Which of 10 crystals that contain palladium has a density of 8.15 g/cm³ within 0.10 g/cm³? To answer this, the density was calculated candidate by candidate using SevenNet-0 in SevenNet. The candidates and their known values of mean atomic mass are given in the table below.

```
candidate        structure  mean atomic mass (u)
InAuPd        half-Heusler                 139.4
YPdBi         half-Heusler                 134.8
PdWGe                P-62m                 121.0
MnFeNi3Pd3           P-4m2                  75.8
CuPd2Sn            Heusler                  98.8
Ni2Pd2SiGe3             Pm                  72.0
Ni6Pd2SiGe7             Pm                  68.8
In4Co5NiAgPd          Pmm2                  85.6
NiAuPd4Sn2            Pmmm                 114.8
Ni2PdRuSi4              Pm                  54.7
```

For crystals that contain palladium, earlier results indicate that the density tends to be higher when the mean atomic mass is higher. This was used to select the next candidate.

For YPdBi, the first candidate, the calculated density is 8.77 g/cm³. The value lies above the target. PdWGe, whose mean atomic mass is lower at 121.0 u, was calculated next and gives 13.20 g/cm³. The result for PdWGe moved away from the target, contrary to the rule of thumb, so the mean atomic mass alone does not determine the outcome. The search was continued. To lower the result, a candidate with a lower mean atomic mass was selected: Ni2PdRuSi4, with 54.7 u. It gives 6.82 g/cm³. The linear estimate from the last two results is a mean atomic mass of about 68.5 u. The closest remaining candidate is Ni6Pd2SiGe7, with 68.8 u, and it yields 8.06 g/cm³. This crystal meets the criterion, and the search stops here.